# Adjusting the share of In replaced by Al to reach a set band gap in InS (Pnnm)

To establish the share of In replaced by Al that gives InS (Pnnm) a band gap of 1.650 eV (tolerance 0.010 eV), a series of PBEsol calculations was performed with VASP 6.6.1. Runs are available at 0, 25, 50, 75 and 100 % and at no other settings.

The search started at 25 %, where the value obtained was 1.229 eV. The value is too low, and one point alone does not indicate the direction of the trend. A second run at 50 % gave 1.655 eV. The result is within the tolerance, and no further runs were needed. In total the search took two runs. By interpolation, the precise value of 1.650 eV corresponds to about 49.7 %.